We want to find the biaxial strain in the (0001) plane at which TaWMoS6 (P3m1) has a strain normal to the plane of 0.8 %, allowing 0.1 % either way. Each run is a calculation with rVV10 in Quantum ESPRESSO. Runs are available at -1.5, -0.75, +0.75 and +1.5 % and at no other settings.

Starting at +1.5 %, the calculation returns −0.8 %.

It helps to recall that a crystal that is stretched in a plane usually gets thinner across it. With the value too low, this points us toward +0.75 %, which gives −0.4 %.

The straight line through our last two points crosses the target near −1.50 %. Running at −1.5 %, the closest setting, gives 0.8 %.

We are now close enough to the target of 0.8 %, and the search is complete after three runs.